# Which of the films that contain oxygen has the wanted electron affinity

An electron affinity of 4.7 eV, within 0.1 eV, is wanted from one of 13 films that contain oxygen. Calculations with WC in SIESTA 5.4.2 test the candidates one after another. All crystal structures had been relaxed with PBEsol before these calculations. The table below shows the band gap of each candidate, as found in earlier calculations.

| candidate | crystal structure | film | band gap (eV) |
|---|---|---|---|
| Na2SO4(001) | Fddd | 12.3 Å | 5.0 |
| MgZn2O3(100) | Cmc2_1 | 14.6 Å | 1.9 |
| ZrHfO4(001) | P2_1 | 15.6 Å | 3.4 |
| Ag2O(111) | Pn-3m | 10.9 Å | 0.4 |
| AlHO2(010) | Pnma | 7.1 Å | 4.0 |
| Y10Se2O13(100) | – | 11 Å, Se at the surface | 1.2 |
| Lu2O3(0001) | P-3m1 | 17.2 Å | 3.7 |
| GaPO4(100) | I-4 | 4.9 Å | 3.1 |
| TiGeO4(010) | Cmmm | 12.9 Å | 1.3 |
| ZnO(100) | P4_2/mnm | 11.1 Å | 1.2 |
| MgO(10-10) | – | 12 Å, Mg at the surface | 3.2 |
| SrHf2PbO6(100) | I-42m | 8.6 Å | 2.9 |
| ZnSiO3(001) | C2/m | 11.0 Å | 3.0 |

Earlier results for films that contain oxygen link the two properties: a larger band gap usually means a smaller electron affinity. We use this to choose.

We start with SrHf2PbO6(100), which gives 2.7 eV.

That is too low. So we take a crystal with a smaller band gap: Y10Se2O13(100), at 1.2 eV. It gives 3.5 eV.

The value is too low. Next comes Ag2O(111), whose band gap is smaller, at 0.4 eV. It gives 4.6 eV.

That matches the target of 4.7 eV. The search ends here.